### Control of the band gap of GeO2 (rutile) by thickness of a film with (100) faces

We searched for the thickness of a film with (100) faces at which the band gap of GeO2 (rutile) equals 3.08 eV to within 0.02 eV. All runs used LAK as implemented in VASP 6.6.1. The calculations used structures that had previously been relaxed with r2SCAN. Runs can be performed at 4.4, 6.6, 8.9 and 11.1 Å, and at no other setting.

The initial run at 4.4 Å resulted in 3.40 eV.

Starting at the limit of the range, the first run gave too high a value. The remaining settings all lie on one side of it. Of these, 8.9 Å comes next. Its run gives 3.17 eV.

A further step in the same direction, to 11.1 Å, gave 3.07 eV.

This meets the tolerance. In total, the search required three runs.